## Finding the pressure that gives CaAg2S2 (P-3m1) a chosen band gap

The band gap of CaAg2S2 (P-3m1) is to be brought to 2.21 eV, within 0.01 eV, by a suitable choice of pressure. The calculations use G0W0@HSE06 in VASP. Structural relaxation had been done earlier, with HSE06. Only the settings 0, 5, 10 and 20 GPa are available for runs.

The first run, at 0 GPa, gives 2.11 eV. The first run used a setting at one end of the available range, and its result was too low. Only settings on one side of it remain, so the next run uses 10 GPa, which gives 2.28 eV. Drawing a straight line through the two latest points puts the target at roughly 5.9 GPa. At 5 GPa, the nearest available setting, the result is 2.21 eV. This is close enough to the target to fall within the tolerance, and the search finishes with three runs.